Matching a wanted formation energy within crystals that contain vanadium

Candidates come from a set of 9 crystals that contain vanadium, and PBE calculations in GPAW 26.7.0 give the formation energy of each in turn until one reaches −0.61 eV/atom, within 0.02 eV/atom.

From earlier calculations, the mean nearest-neighbour distance of every candidate is already known:

| candidate | mean nearest-neighbour distance (Å) |
|---|---|
| HfTa2NbV2C4 (Pc) | 2.146 |
| VWN2 (Pmma) | 2.128 |
| HfTi2VO8 (Pm) | 1.848 |
| BaV2PbSe6 (P-6m2) | 2.703 |
| TaNbVMoS8 (Pmmm) | 2.394 |
| VAl5 (R-3c) | 2.712 |
| V3Te4 (P6_3/m) | 2.670 |
| VW2N3 (R32) | 2.146 |
| NbVN2 (P3m1) | 1.913 |

The search draws on earlier results for crystals that contain vanadium, which show that a larger mean nearest-neighbour distance mostly comes with a higher formation energy. For the first candidate, VW2N3, the calculation yields a formation energy of −0.52 eV/atom. The result lies above the target. We move to a smaller mean nearest-neighbour distance and take VWN2 (2.128 Å), which yields −0.62 eV/atom. After two runs, VWN2 reaches −0.62 eV/atom and so meets the target of −0.61 eV/atom.